# Adjusting share of Y replaced by Lu to reach a chosen mean nearest-neighbour distance in NaYS2 (R-3m)

Goal: a mean nearest-neighbour distance of 2.712 Å (within 0.007 Å) for NaYS2 (R-3m), to be reached by adjusting the share of Y replaced by Lu. All runs used LDA in GPAW 26.7.0. Only the settings 0, 33.3, 66.7 and 100 % were available for runs.

The first run, at 0 %, gave 2.733 Å.

The result of the first run, made at an end of the range of settings, was too high. That left only the settings on one side. 66.7 % was tried next and gave 2.690 Å.

A straight line through the last two runs reached the target at about 33 %. The nearest available setting was 33.3 %, which gave 2.700 Å.

Neither 0 % nor 33.3 % gave a result within the tolerance, although the target of 2.712 Å fell between them and no setting lay between the two. The nearest result was 2.700 Å, from 33.3 %. Interpolating linearly between them gave an estimate of about 21 %.